Out of 13 crystals of two elements, we look for a crystal whose elastic constant C12 comes to 49.7 GPa, allowing 5.0 GPa. Its elastic constant C12 is computed candidate by candidate with PBEsol+D3 in SIESTA 5.4.2.

The mean nearest-neighbour distance of every candidate is already known from earlier calculations, as the following table shows.

```
candidate,mean nearest-neighbour distance (Å)
GaP (zinc blende),2.358
MgTe (wurtzite),2.774
ZnTe (wurtzite),2.605
CdO (zinc blende),2.192
ZnO (P4_2/mnm),1.930
MgBr2 (CdI2 type),2.675
NaH (rock salt),2.367
Ag2O (Pn-3m),2.042
AlP (zinc blende),2.369
GaN (zinc blende),1.947
MgO (zinc blende),1.988
InSe (P6_3/mmc),2.658
Si3N4 (I-43d),1.748
```

Earlier results for crystals of two elements show that those with a larger mean nearest-neighbour distance mostly have a lower elastic constant C12. This trend guides the choice of which candidate to try next. The first candidate is CdO, and its elastic constant C12 comes out as 107.7 GPa. That result is too high, so a crystal with a larger mean nearest-neighbour distance comes next: InSe, whose mean nearest-neighbour distance is 2.658 Å. It gives 24.4 GPa. If the last two results are joined by a straight line, the target falls at a mean nearest-neighbour distance of about 2.516 Å. The nearest candidate still available is ZnTe, at 2.605 Å, with a result of 49.1 GPa. Because this result meets the target of 49.7 GPa within the tolerance, this crystal is the one the search was after.